At which biaxial strain in the (001) plane does the volume per atom of Na4AsBr (I4/mmm) come to 27.662 Å³, within 0.080 Å³? Calculations with PBE in GPAW 26.7.0 answer the question. The data set contains runs at -3, -2, -1 and 0 % only.

Starting at 0 %, the calculation gives 29.224 Å³. The value so far is too high. Since stretching a crystal usually gives it more volume, the search moves to −2 %, which gives 28.178 Å³. From a linear estimate through the last two points, the target lies near −3.0 %. We take −3 %, the nearest setting, and get 27.668 Å³. This meets the target. The answer is −3 %, which gives 27.668 Å³.